Calculations with SIESTA at the PBE+D3(BJ) level are applied to 9 crystals of two elements, one at a time, to find a crystal whose minimum direct gap is 0.539 eV within 0.090 eV. Each candidate's mean atomic mass, known from the outset, is collected in the table that follows.

| candidate | mean atomic mass (u) |
|---|---|
| SnS2 (I-42d) | 60.94 |
| Li3As (P6/mmm) | 23.94 |
| GaTe (P-6m2) | 98.66 |
| LiCl (rock salt) | 21.20 |
| SnO2 (P3_221) | 50.24 |
| Li3Bi (Fm-3m) | 57.45 |
| Si3N4 (Fd-3m) | 20.04 |
| Na2Te (antifluorite) | 57.86 |
| BP (zinc blende) | 20.89 |

Earlier results for crystals of two elements show that those with a higher mean atomic mass mostly have a smaller minimum direct gap, and this trend guided the choice of candidates.

Beginning with LiCl, one obtains a minimum direct gap of 6.722 eV. Too high a result leads next to SnS2, whose mean atomic mass of 60.94 u is higher, and the calculation gives 1.511 eV. As the result exceeds the target, the search turns to a crystal with a higher mean atomic mass, namely GaTe (98.66 u), and obtains 0.512 eV. This value matches the target of 0.539 eV within the tolerance, so this crystal is the one sought.